Which biaxial strain in the (001) plane gives MnS2 (Pnma) the wanted volume per atom

I search for the biaxial strain in the (001) plane at which the volume per atom of MnS2 (Pnma) comes to 15.63 Å³, accepting a deviation of 0.02 Å³. Each run is a PBEsol calculation in Quantum ESPRESSO. The settings available to me are -0.8, 0, +0.8 and +1.6 %, and nothing in between.

My first calculation is at +0.8 %, and the result is 15.75 Å³. The result is too high. I know that stretching a crystal usually gives it more volume, so the next setting is 0 %. It gives 15.62 Å³. I am now within the tolerance of the target and stop after two runs.